For Ba2LaSbO6 (R-3), the biaxial strain in the (0001) plane is varied until the minimum direct gap comes to 4.16 eV, within 0.01 eV. The calculations use PBEsol in VASP. Calculations are limited to -1.5, -1, -0.5 and 0 %.

A first calculation at 0 % yields 4.07 eV. Too low at the extreme setting, so the next run moves inward. At -0.5 % the result is 4.12 eV.

A straight line through the last two runs reaches the target at about -0.90 %. The nearest available setting is -1 %, which gives 4.16 eV. This matches the target within tolerance. Three runs in total.